This section determines, by optB88-vdW calculations in CP2K 2026.2, the pressure that brings the band gap of TaSbO5 (I4mm) to 1.976 eV with a tolerance of 0.002 eV. The crystal structures were relaxed beforehand with PBE, a different method from the one used for the values here. It should be borne in mind that the workflow permits runs at 0, 1.5, 3, 4.5 and 6 GPa alone.

Starting at 1.5 GPa yields 1.918 eV. The value is too low. With only one point there is no indication of direction, so a second run follows at 0 GPa, giving 1.817 eV. Fitting a straight line to the last two results puts the target at roughly 2.4 GPa. The closest setting that can be used is 3 GPa, and it gives 1.955 eV. Continuing in the same direction, since the last step did not go far enough, a run at 4.5 GPa gives 1.976 eV. The target is reached to within tolerance, and the search ends.

The runs described above are listed in the table below in the order in which they were carried out.

| pressure (GPa) | band gap (eV) |
|---|---|
| 1.5 | 1.918 |
| 0 | 1.817 |
| 3 | 1.955 |
| 4.5 | 1.976 |